# Finding the pressure that gives Cu2HgSiS4 (I-42m) a chosen mean nearest-neighbour distance

The aim is to find the pressure at which Cu2HgSiS4 (I-42m) has a mean nearest-neighbour distance of 2.1799 Å, within 0.0030 Å. The runs use PET-MAD-S 1.6+D3(BJ) in UPET 0.3.1. The possible settings are 0, 2, 4, 6 and 8 GPa. Values between them were not calculated.

A first calculation at 0 GPa yields 2.2291 Å. The last result was too high. In general, pressure usually brings the atoms closer together. This led to 4 GPa as the next setting, with a result of 2.2007 Å.

A linear estimate from the last two runs puts the target near 6.9 GPa. The closest setting is 6 GPa, which gives 2.1886 Å. A straight line through the last two runs reaches the target at about 7.4 GPa. The nearest available setting is 8 GPa. It gives 2.1778 Å. The value is within the tolerance of the target, so the search stopped.